## Ti2C (Fd-3m): setting the volume per atom by means of biaxial strain in the (001) plane

The question addressed here is which biaxial strain in the (001) plane gives Ti2C (Fd-3m) a volume per atom of 13.144 Å³, with a tolerance of 0.009 Å³. The answer is obtained from PBEsol calculations in VASP 6.6.1. Calculations are available only at the following settings: -0.5, 0, +0.5 and +1 %.

The search begins at -0.5 %, where the result is 12.962 Å³.

At this stage the result is too low. It is known that stretching a crystal usually gives it more volume. The search therefore moves to +0.5 %, where the calculated value is 13.082 Å³.

The straight line through the two latest results crosses the target at about +1.02 %. Accordingly, the next run is made at +1 %, the closest available setting. It gives 13.141 Å³.

The deviation from 13.144 Å³ is within the tolerance. The search is therefore complete after three runs.